The density of SiGe5Sn2 (R3m) as the biaxial strain in the (0001) plane is varied

Using MACE-MPA-0 in MACE, we searched for the biaxial strain in the (0001) plane at which SiGe5Sn2 (R3m) has a density of 5.087 g/cm³, within 0.010 g/cm³. Only -3, -2, -1 and 0 % are available as settings for the runs.

The first run, at -2 %, gives 5.222 g/cm³. It is known that stretching a crystal usually lowers its density. The result so far was too high, so the next setting was -1 %. This gave 5.155 g/cm³. From a straight line through the last two results, the target lies at about 0.0 %. At 0 %, the closest setting, the value is 5.087 g/cm³. This is within the tolerance, and the search ends.